## Search over biaxial strain in its plane for the minimum direct gap of GeSnSb4Te8 (single layer)

Task: find the biaxial strain in its plane at which the minimum direct gap of GeSnSb4Te8 (single layer) reaches 0.70 eV, within 0.01 eV. Calculations with LDA in FLEUR MaX-R8.1. Structures relaxed beforehand with PBEsol. Runs are available only at 0, +1, +2 and +4 %.

Run 1, at 0 %: 0.80 eV. Result of the first run is above the target. That run already sat at the limit of the range, so the search can only move one way. +2 % gives 0.70 eV. This is within the tolerance around the target of 0.70 eV, so the search ends here after two runs.